Using r2SCAN+rVV10 in the unnamed code, we calculate the volume per atom of 9 crystals of space group I4_1/amd one by one until one comes within 0.30 Å³ of 17.34 Å³. The mean atomic mass is already known for every candidate, as listed below.

```
candidate  mean atomic mass (u)
TiO2                         27
WS2                          83
SnTe2                       125
WSe2                        114
SnH2                         40
TlSbO2                       90
Si                           28
As2Se                        76
HgH2                         68
```

Earlier results for crystals of space group I4_1/amd show that those with a higher mean atomic mass mostly have a larger volume per atom. We use that to pick the next candidate.

The first candidate, WSe2, gives 19.72 Å³. Too high, so the next candidate should have a lower mean atomic mass. We take TlSbO2 (90 u) and get 17.05 Å³. This crystal meets the target of 17.34 Å³ within the tolerance, and the search ends.